### Finding the biaxial strain in the (001) plane that gives SiSn (Imm2) a chosen mean nearest-neighbour distance

The task is to find the biaxial strain in the (001) plane at which the mean nearest-neighbour distance of SiSn (Imm2) reaches 2.530 Å, within 0.003 Å. Calculations with PBEsol in Quantum ESPRESSO 7.5 answer it. Settings are fixed in advance. They are -1.2, 0, +1.2 and +2.4 %, and runs are possible at these only.

A first calculation at +1.2 % gives 2.549 Å. So far the result is too high. Since stretching a crystal usually moves its atoms apart, the search moves to -1.2 %. That run gives 2.522 Å. A linear estimate from the last two runs points to about -0.5 %. The closest setting that can be used is 0 %. The result there is 2.536 Å. The search ends without a match. The results for -1.2 % and 0 % bracket 2.530 Å. No setting lies between them. Neither is close enough. The best is 0 %, which gives 2.536 Å. A line through both results crosses the target near -0.5 %.